### Matching a wanted mean nearest-neighbour distance for Li3N (P6/mmm) by adjusting the biaxial strain in the (0001) plane

Question: at which biaxial strain in the (0001) plane does the mean nearest-neighbour distance of Li3N (P6/mmm) reach 2.016 Å, within 0.002 Å? We answer it with calculations using r2SCAN in the unnamed plane-wave code. The available settings are -2, -1, 0, +1 and +2 %. There are no runs at any other setting.

The first calculation, at 0 %, yields 2.006 Å. Current value: too low. The physics says that stretching a crystal usually moves its atoms apart, so the next setting is +1 %, and it yields 2.015 Å. This lies within the tolerance of the target, and the search is done.